We look for a change in volume per atom of 0.4 %, to within 0.1 %, among 10 point defects in crystals that contain antimony, calculating the candidates one by one with rev-vdW-DF2 in VASP. The following table summarises what earlier calculations tell us about the distance to the site's neighbours of each candidate.

```
candidate    crystal structure                                                                defect  mean distance to neighbours (Å)
Ge2Sb4Te7Se                 Pm                                            Br-doped, cell of 28 atoms                             3.05
ScSnSbTe4                  R3m                                             I-doped, cell of 28 atoms                             3.27
SbTe                     P-3m1                                             I-doped, cell of 48 atoms                             3.30
GeBiSbSe4                  R3m                                            Pb-doped, cell of 28 atoms                             3.01
SbSeI                     Pnma                                                              8.33% Te                             2.99
Sb4Se3S3                    Pm                                                              8.33% As                             2.75
TlSbO2                    P4mm  Ge-doped, −2.25% biaxial strain in the (001) plane, cell of 32 atoms                             1.99
SbSI                      Pnma                                            Se-doped, cell of 24 atoms                             2.79
InGe2SbSe5                P3m1                                            Si-doped, cell of 36 atoms                             2.80
GeSb2Te3Se                  Pm                                             P-doped, cell of 28 atoms                             2.51
```

Earlier results for point defects in crystals that contain antimony show that those with a larger distance to the site's neighbours mostly have a larger change in volume per atom, and we use this to guide the choice.

1. Sb4Se3S3 with 8.33% As goes first, with a change in volume per atom of −0.4 %.
2. To bring the result up, we choose Br-doped Ge2Sb4Te7Se, whose distance to the site's neighbours is larger at 3.05 Å. The calculation gives 0.4 %.

So this is the crystal in question, and no further candidates need to be checked.